The strain along [100] under uniaxial stress is sought at which the volume per atom of Al3GaO6 (Cm) reaches 10.117 Å³, within 0.007 Å³. This is answered by calculations with PBE in VASP 6.6.1. Calculations can be carried out at -1, 0, +1 and +2 %, and at no other settings.

At +1 %, a first value of 10.076 Å³ is obtained. The present value is too low. The side to search is set by a known relation: stretching a crystal usually gives it more volume. Accordingly +2 % is used. It yields 10.121 Å³.

This is within the tolerance, and the search ends. The exact target, 10.117 Å³, is expected at about +1.91 % by interpolation between the runs.